The question was which of 14 crystals that contain ruthenium had a mean nearest-neighbour distance of 2.699 Å, within 0.030 Å. We calculated the mean nearest-neighbour distance one candidate at a time, with r2SCAN in the unnamed plane-wave code. Each candidate came with a known mean atomic mass, shown below.

| candidate | mean atomic mass (u) |
|---|---|
| AlCoCuRu (P4mm) | 62.6 |
| Co2Ni2RuSi10 (R3m) | 41.1 |
| SrRuO3 (I4/mcm) | 47.3 |
| RuB2 (Pmmn) | 40.9 |
| RuO2 (rutile) | 44.4 |
| Ba2LaRuO6 (R-3) | 61.1 |
| Ba2ScRuO6 (Fm-3m) | 51.7 |
| AlCuRu2 (Heusler) | 73.2 |
| Al4CoNiRu2 (I4/mmm) | 53.5 |
| PdRu (P-3m1) | 103.7 |
| Al3RhRu2 (P4/mmm) | 64.3 |
| IrRu (P-3m1) | 146.6 |
| CoNi2RuSi8 (R-3m) | 41.8 |
| PdRu (WC type) | 103.7 |

We relied on a trend seen in crystals that contain ruthenium. Where the mean atomic mass was higher, the mean nearest-neighbour distance was mostly larger too. The next candidate was picked on that basis. The first candidate was Ba2ScRuO6. Its mean nearest-neighbour distance came out as 2.162 Å. That was too low. So a crystal with a higher mean atomic mass came next: PdRu (WC type), with 103.7 u. It gave 2.708 Å. The crystal matched the target. We stopped here.